**BN (P6_3/mmc): determination of the pressure that yields a specified minimum direct gap**

This section determines the pressure required for BN (P6_3/mmc) to reach a minimum direct gap of 3.5 eV within 0.1 eV. All runs were performed in VASP at the rev-vdW-DF2 level. Calculations are available only at 0, 1.5, 3 and 6 GPa.

An initial calculation at 1.5 GPa resulted in 3.3 eV.

The value falls short of the target, and with a single point the direction of change is unknown. A second calculation at 6 GPa gave 3.0 eV.

Joining the last two results by a straight line puts the target at roughly -1.5 GPa. At 0 GPa, the nearest available setting, the result was 3.5 eV.

This lies within the tolerance, and the search was completed.

All runs described above are listed in the following table in the order in which they were carried out.

| pressure (GPa) | minimum direct gap (eV) |
|---|---|
| 1.5 | 3.3 |
| 6 | 3.0 |
| 0 | 3.5 |